## Screening crystals that contain indium for a target band gap

Target: a band gap of 3.9 eV, within 0.1 eV, among 16 crystals that contain indium. Calculations run one candidate at a time, with r2SCAN0 in the unnamed code. Relaxation was done separately, with PBE, ahead of these calculations.

Known mean atomic mass of each candidate:

```
candidate	structure	mean atomic mass (u)
In2Si2O7	Fd-3m	36.16
GaInAg2Se4	I-4	89.52
InN	wurtzite	64.41
GaInSbP	R3m	84.32
AlInSbP	R3m	73.63
ScAlGa2In2N6	Cm	43.76
In4Si3GeO14	R-3m	38.19
ScAl2GaIn2N6	Cm	40.19
Sc7InN8	C2/m	33.85
ScAl3In2N6	Cm	36.63
In4SbAsP2	R3m	89.74
In4SiGe3O14	R-3m	42.24
ScGa3In2N6	Cm	47.32
In2Ge2O7	Fd-3m	44.26
InTlP2	R3m	95.29
Ga5InN6	P3m1	45.62
```

For crystals that contain indium, earlier calculations found a smaller band gap mostly where the mean atomic mass is higher. The next candidate is picked on that basis. The first candidate is InTlP2. Its band gap comes out as 0.8 eV. To raise the result, the next crystal has a lower mean atomic mass: In4SiGe3O14, at 42.24 u. Its calculation gives 3.9 eV. Found after two runs: this crystal is within the tolerance of the target value.